# Finding a crystal with a set minimum direct gap among crystals of two elements

The task was to find, among 11 crystals of two elements, one whose minimum direct gap was 3.364 eV within 0.200 eV. Candidates were calculated one at a time with PBEsol0 in PySCF. All structures had first been relaxed with PBEsol. The table gives the mean atomic mass of each candidate, known in advance.

\begin{tabular}{lr}
\hline
candidate & mean atomic mass (u) \\
\hline
LiF (rock salt) & 12.97 \\
GaP (zinc blende) & 50.35 \\
PbTe (P6\_3/mmc) & 167.40 \\
InP (zinc blende) & 72.90 \\
GaAs (zinc blende) & 72.32 \\
ZnTe (zinc blende) & 96.49 \\
ZnTe (wurtzite) & 96.49 \\
LiBr (rock salt) & 43.42 \\
TiO2 (I4\_1/amd) & 26.62 \\
SiC2 (P-3m1) & 17.37 \\
AlN (P6\_3/mmc) & 20.49 \\
\hline
\end{tabular}

We relied on a trend seen earlier for crystals of two elements, where those with a higher mean atomic mass mostly had a smaller minimum direct gap.

1. First, TiO2 was calculated and gave 4.661 eV.
2. This was too high, so the next candidate had a higher mean atomic mass: LiBr, at 43.42 u. It gave 6.851 eV.
3. The result for LiBr moved away from the target, against the rule of thumb, so the mean atomic mass was not all that counted. The search went on. Since the result was too high, we chose ZnTe (zinc blende), with a higher mean atomic mass of 96.49 u. It gave 2.654 eV.
4. Too low: the next choice was InP, whose mean atomic mass was lower at 72.90 u. The result was 1.943 eV.
5. Against the rule, the result for InP was further from the target. Factors other than the mean atomic mass played a part, and the search went on. Since the result was too low, we chose GaP, with a lower mean atomic mass of 50.35 u. It gave 3.362 eV.

This was the crystal being looked for, and the search ended there.